This search looked for a crystal among 11 single layers that contain sulfur whose minimum direct gap came to 1.651 eV within 0.030 eV, calculating each candidate in turn with PBE+D3 in CP2K 2026.2. Earlier calculations had already given the mean nearest-neighbour distance of every candidate. These values were as follows.

\begin{tabular}{lr}
\hline
candidate & mean nearest-neighbour distance (Å) \\
\hline
Bi3AsTe4SeS & 2.9045 \\
Al2SeS & 2.3925 \\
Bi2TeSeS & 2.9234 \\
InBi2SbS6 & 2.5869 \\
BiSbS3 & 2.7278 \\
In2SeS & 2.6118 \\
GaInSeS & 2.5235 \\
Sb4Te3Se2S & 2.9196 \\
SnS2 & 2.6118 \\
Bi2S3 & 2.8053 \\
Bi3SbTe4SeS & 2.9821 \\
\hline
\end{tabular}

For single layers that contain sulfur, earlier results showed that the minimum direct gap was mostly smaller where the mean nearest-neighbour distance was larger. The search made use of this.

The first candidate, Sb4Te3Se2S, gave a minimum direct gap of 0.970 eV.

The value lay below the target. In2SeS, with a smaller mean nearest-neighbour distance of 2.6118 Å, was calculated next and gave 1.657 eV.

This crystal was the one sought, and no further candidates were examined.